Target: an elastic constant C12 of 28.1 GPa, within 5.0 GPa, among 12 crystals with the spinel structure. Candidates are run one by one with SevenNet-0 in SevenNet 0.13.0. Candidates and their formation energy, known from earlier calculations:

```
candidate  formation energy (eV/atom)
CaRh2O4                       -1.3827
ZnAl2O4                       -2.6581
ZnGa2O4                       -1.8072
Sc2ZnO4                       -2.9419
LiMn2Te4                      -0.2832
ZnIn2O4                       -1.5489
Ni2CuS4                       -0.3023
LiMn2Se4                      -0.5701
MgIn2O4                       -1.9066
Cr2NiS4                       -0.6637
Sc2CdO4                       -2.8757
La2CdS4                       -1.6633
```

Among crystals with the spinel structure, a higher formation energy has mostly gone with a lower elastic constant C12 in earlier results, and the choice follows this. Calculated first, ZnIn2O4 has an elastic constant C12 of 110.7 GPa. Too high. Next comes LiMn2Te4, with a higher formation energy of -0.2832 eV/atom, giving 26.5 GPa. This is the crystal the search was for, and no further candidate is checked.